Reaching a chosen mean nearest-neighbour distance in CuPt (P4/mmm) by adjusting the pressure

This work finds, by PBEsol calculations with VASP, the pressure for which the mean nearest-neighbour distance of CuPt (P4/mmm) equals 2.582 Å to within 0.002 Å. The accessible settings are limited to 0, 3, 6, 9 and 12 GPa.

At 3 GPa, the initial calculation yields 2.615 Å. At this stage the result is too high. It is known that pressure usually brings the atoms closer together. The search therefore moves to 6 GPa, which yields 2.603 Å. A straight line through the last two runs reaches the target near 11.3 GPa. The nearest available setting, 12 GPa, gives 2.581 Å. This value is within the tolerance, and the search stops here after three runs.

The table below collects every run reported here, ordered as carried out.

| pressure (GPa) | mean nearest-neighbour distance (Å) |
|---|---|
| 3 | 2.615 |
| 6 | 2.603 |
| 12 | 2.581 |